The biaxial strain in the (100) plane at which Sc2Ge2O7 (C2/m) attains a given strain normal to the plane

Calculations with rigid-ion Morse in LAMMPS 22 Jul 2025 serve to find the biaxial strain in the (100) plane at which the strain normal to the plane of Sc2Ge2O7 (C2/m) equals 1.41 % within 0.30 %. No settings other than -3, -1.5, +1.5 and +3 % were accessible to the calculations.

The initial run at +1.5 % yields −1.43 %.

Since a crystal that is stretched in a plane usually gets thinner across it and the present value is too low, −1.5 % is the natural next setting. It yields 1.46 %.

This lies within the tolerance, and the search ends after two runs.

By interpolation between the runs, the setting for exactly 1.41 % is about −1.45 %.